At which pressure does the minimum optical phonon frequency of BaMoO3 (cubic perovskite) reach 143.39 cm⁻¹, within 0.50 cm⁻¹? Calculations with PBE in SIESTA answer this. Calculations are available only at the following settings: 0, 2, 4 and 6 GPa.

At 0 GPa, the result is 141.12 cm⁻¹.

Starting at an extreme setting gave a value below the target. The remaining candidates therefore all lie on one side, and 2 GPa is tried next. The result is 142.21 cm⁻¹.

The last two runs, joined by a straight line, point to about 4.2 GPa. The run at 4 GPa, the nearest setting, gives 143.57 cm⁻¹.

The search is complete, since the result now meets the target of 143.39 cm⁻¹ within the tolerance. It used three runs.